Which of 12 crystals that contain phosphorus has a Young's modulus of 48 GPa, within 6 GPa? We calculate the Young's modulus one candidate at a time with LDA in SIESTA 5.4.2. We already have the mean nearest-neighbour distance for all candidates from earlier calculations. Here they are:

```
candidate    structure  mean nearest-neighbour distance (Å)
Mg3P        Cu3Au type                               2.9625
Na2SbPN4           I-4                               1.8839
Al4As3P          P-43m                               2.4032
GaInP2             R3m                               2.3944
GaP           wurtzite                               2.3439
MgAgP            P-62m                               2.5942
B2PN             P-6m2                               1.6841
BP         zinc blende                               1.9571
InP          rock salt                               2.7251
In2BiP           P-4m2                               2.6605
Zn2SiSnP4          I-4                               2.3083
AlBP2            P-4m2                               2.1075
```

Earlier results for crystals that contain phosphorus show that those with a larger mean nearest-neighbour distance mostly have a lower Young's modulus, which helps choose where to look next.

The first candidate is AlBP2, and its Young's modulus comes out as 190 GPa.

The value lies above the target, and InP, whose mean nearest-neighbour distance of 2.7251 Å is larger, is tried next. The result is 107 GPa.

Being too high, this points towards a larger mean nearest-neighbour distance. The candidate Mg3P, with a mean nearest-neighbour distance of 2.9625 Å, gives 51 GPa.

That fits the target of 48 GPa, so this crystal is the answer.